Using rev-vdW-DF2 in CP2K, we searched for the pressure that brings the mean nearest-neighbour distance of LiTa2AgS6 (Cmmm) to 2.473 Å, with a tolerance of 0.002 Å. Only the settings 0, 1.5, 3, 4.5 and 6 GPa were available for runs, and no values between them have been computed.

We began at 4.5 GPa and obtained 2.452 Å.

Since pressure usually brings the atoms closer together, and the value found so far was too low, the search shifted to 3 GPa, where the result was 2.462 Å.

Following a straight line through the previous two results, we expected to meet the target at about 1.4 GPa. The closest available setting, 1.5 GPa, gave 2.473 Å.

This lies within the tolerance, so the search ended here after three runs.